The aim is to find the biaxial strain in its plane at which the ionisation energy of SbI3 (single layer) reaches 6.335 eV, within 0.009 eV. Calculations with r2SCAN in VASP are used to answer this. Calculations are available only at the settings -1.6, -0.8, 0, +0.8 and +1.6 %.

A first calculation at 0 % gives a value of 6.376 eV. A second point is needed, as the value is too high but one run cannot show which way to go. At -1.6 %, the result is 6.289 eV. A straight line fitted to the previous two runs crosses the target at about -0.75 %. The next calculation uses the closest available setting, -0.8 %, and yields 6.332 eV. That result is within the tolerance, and the search is complete after three runs.